# Finding the biaxial strain in the (001) plane that gives TiCrCo4 (F-43m) a desired net spin moment per atom

At which biaxial strain in the (001) plane does the net spin moment per atom of TiCrCo4 (F-43m) come to 1.07 μB, within 0.01 μB? We settle this by calculations with PBEsol in VASP. The geometries used here come from an earlier relaxation with PBE. Calculations are available only at the following settings: -2.25, -1.5, -0.75 and 0 %.

At 0 %, the first run gives 1.15 μB. Starting at the limit of the range, the first run gave too high a value. The remaining settings all lie on one side of it. Of these, -0.75 % comes next. Its run gives 1.10 μB.

Following a straight line through the previous two results leads to about -1.20 %, so the next run is at -1.5 %. It gives 1.07 μB. This is close enough to 1.07 μB to end the search, which took three runs in total.

The table below lists every run described above, in the order in which it was carried out.

```json
[
  {"strain (%)": 0, "net moment per atom (μB)": 1.15},
  {"strain (%)": -0.75, "net moment per atom (μB)": 1.10},
  {"strain (%)": -1.5, "net moment per atom (μB)": 1.07}
]
```